The biaxial strain in the (110) plane is sought at which the band gap of ZnSnP2 (I-42d) reaches 1.24 eV, within 0.03 eV. This is answered by calculations with HSE06 in VASP 6.6.1. Runs are possible only at 0, +1, +2 and +3 %.

The first run is made at 0 %. It gives 1.73 eV. Too high a value was returned by the first run. That run had been made at an extreme setting. For this reason the remaining candidates all lie on one side, and +2 % is taken next. The result is 1.40 eV. By a linear estimate, about +3.0 % is needed. This is rounded to +3 %. There, 1.23 eV is obtained. The result is close enough to 1.24 eV, and the search is complete.